# Pressure as a control parameter for the minimum direct gap of YSc2N3 (P-3m1)

For YSc2N3 (P-3m1), the pressure required to bring the minimum direct gap to 1.00 eV, within 0.01 eV, was established by a series of SCAN calculations with VASP. The structures used here were obtained from a preceding relaxation with PBE. Runs can be performed only at the settings 0, 3, 6 and 12 GPa, and no intermediate values are accessible.

The first calculation, performed at 0 GPa, yielded 1.14 eV. The first run sat at the edge of the available settings and exceeded the target. The search therefore moved inward to 3 GPa, where the result was 1.11 eV. The target is reached at about 14.0 GPa according to a straight line through the last two results. At 12 GPa, the closest available setting, 0.99 eV was found. This result agrees with the target within the tolerance, so that no further runs were required.